Which of 10 crystals that contain palladium has a transverse speed of sound of 2.25 km/s, within 0.04 km/s? The transverse speed of sound is calculated for one candidate at a time with EAM in LAMMPS.

Earlier calculations provide the mean nearest-neighbour distance for every candidate, as shown below.

```
candidate            mean nearest-neighbour distance (Å)
Co2AgPd (P-6m2)                                     2.64
CoNiPd2Pt2 (P2_1/m)                                 2.60
CoNi2Pd (R3m)                                       2.51
Ni7Pd (Fm-3m)                                       2.53
Fe9CoPdPt (Pm)                                      2.46
Co2NiPd (Cmmm)                                      2.58
Co3Pd2 (P-3m1)                                      2.55
CoCuAu2Pd2 (Pm)                                     2.66
NiPd (P-3m1)                                        2.57
Co3Pd3PtW (P-4m2)                                   2.67
```

The choice is guided by earlier results for crystals that contain palladium, in which the transverse speed of sound is mostly lower where the mean nearest-neighbour distance is larger.

1. The first candidate, Ni7Pd, gives a transverse speed of sound of 2.84 km/s.
2. Too high, so the search turns to a larger mean nearest-neighbour distance, choosing Co2AgPd (2.64 Å), which gives 2.24 km/s.

At 2.24 km/s, Co2AgPd meets the target of 2.25 km/s in two runs.